This section describes a search for the thickness of a film with (110) faces that brings the band gap of HgTe (zinc blende) to 1.0 eV, with a tolerance of 0.1 eV. All runs use PBE in PySCF 2.15.1. The crystal structures used here had been relaxed beforehand with PBEsol. Runs are possible at the following settings only: 6.9, 9.2, 11.5 and 13.8 Å.

Starting at 13.8 Å, the first result is 0.4 eV. With the first run made at a limit of the range and its value too low, settings on only one side are left for consideration. 9.2 Å is selected next. The result is 0.7 eV. The direction of the last step was correct, but its size was too small. A further step to 6.9 Å gives 0.9 eV. The search is complete after three runs: the setting 6.9 Å gives 0.9 eV, which meets the target of 1.0 eV.